# Protocol: finding a chosen Grüneisen parameter within a set of crystals with the half-Heusler structure that contain antimony

The task is to find, among 9 crystals with the half-Heusler structure that contain antimony, one with a Grüneisen parameter of 1.807 ± 0.008. Candidates are calculated one after another with PBEsol in Quantum ESPRESSO 7.5.

The Debye temperature of each candidate is known from earlier calculations and is listed in the table below.

\begin{tabular}{lr}
\hline
candidate & elastic Debye temperature (K) \\
\hline
YPtSb & 273.6 \\
LiZnSb & 288.6 \\
NbRuSb & 347.5 \\
YNiSb & 354.1 \\
MgPtSb & 246.8 \\
ScPtSb & 299.6 \\
ScNiSb & 410.3 \\
MgPdSb & 267.2 \\
TiIrSb & 315.3 \\
\hline
\end{tabular}

The choice of candidates is guided by a trend seen in earlier results for crystals with the half-Heusler structure that contain antimony: where the Debye temperature is higher, the Grüneisen parameter is mostly smaller.

1. TiIrSb is calculated first, and its Grüneisen parameter is 1.653.
2. Since the value is too low, the next crystal should have a lower Debye temperature. The choice is MgPdSb, at 267.2 K, and it yields 1.771.
3. Assuming a linear relation through the last two results, the target corresponds to a Debye temperature of about 252.5 K. The remaining candidate closest to this is MgPtSb, with a Debye temperature of 246.8 K, and it yields 1.804.

With this the search is complete. This crystal meets the target of 1.807 within the tolerance.